Which of 10 gold-doped crystals reaches a change in volume per atom of 2.57 %, within 0.10 %, is settled by calculation. With PET-OMat-S in UPET, the candidates are treated one at a time.

Previous calculations provide the distance to the site's neighbours for all candidates. They are shown in the table that follows.

```
candidate,crystal structure,defect,mean distance to neighbours (Å)
Al4CoNi3,P4/mmm,"Au-doped, cell of 32 atoms",2.614
Li2GaRh,F-43m,"Au-doped, cell of 32 atoms",2.677
SmCu4Ag,F-43m,"Au-doped, cell of 24 atoms",3.017
NiPd2RuGe2,P-4m2,"Au-doped, cell of 24 atoms",2.949
TaAlCoRu,P4mm,"Au-doped, cell of 32 atoms",2.895
MgZn2Hg2Te5,I-4m2,"Au-doped, cell of 50 atoms",2.766
ZnS,P6_3mc,"Au-doped, cell of 32 atoms",2.468
Cu2Sb,P4/nmm,"Au-doped, cell of 24 atoms",2.802
CoNi2RuSi8,P4/mmm,"Au-doped, cell of 24 atoms",2.547
CuPt7,Fm-3m,"Au-doped, cell of 32 atoms",2.803
```

Earlier results for gold-doped crystals show that those with a larger distance to the site's neighbours mostly have a smaller change in volume per atom. This guides the choice of the next candidate.

For Au-doped Li2GaRh, the first candidate, the calculation gives a change in volume per atom of 1.57 %. To bring the value up, we move to a smaller distance to the site's neighbours and take Au-doped CoNi2RuSi8, at 2.547 Å. The calculation gives 3.30 %. A straight line through the last two results puts the target at a distance to the site's neighbours of about 2.602 Å. Of the remaining candidates, Au-doped Al4CoNi3 comes nearest, at 2.614 Å, and it gives 2.58 %. Its result lies within the tolerance of the target, so this is the crystal sought, found after three runs.